At what biaxial strain in the (001) plane does the band gap of Sr3NbGaO7 (I4mm) come to 0.386 eV, within a tolerance of 0.009 eV? This is settled by calculations at the PBEsol level in VASP 6.6.1. Calculations are, however, available only at -2, -1, 0, +1 and +2 %, so the answer must be drawn from these settings alone.

Starting at 0 %, one obtains 0.468 eV. The value exceeds the target. Since one run alone does not reveal the direction of change, a further calculation is performed at -2 %, yielding 0.571 eV. A linear estimate from the last two points places the target near +1.6 %, so the next run is at +2 %, the closest setting available. It gives 0.386 eV. After three runs, the setting +2 % yields 0.386 eV, which satisfies the target of 0.386 eV.

The table that follows sets out all of these runs in the sequence in which they were performed.

| strain (%) | band gap (eV) |
|---|---|
| 0 | 0.468 |
| -2 | 0.571 |
| 2 | 0.386 |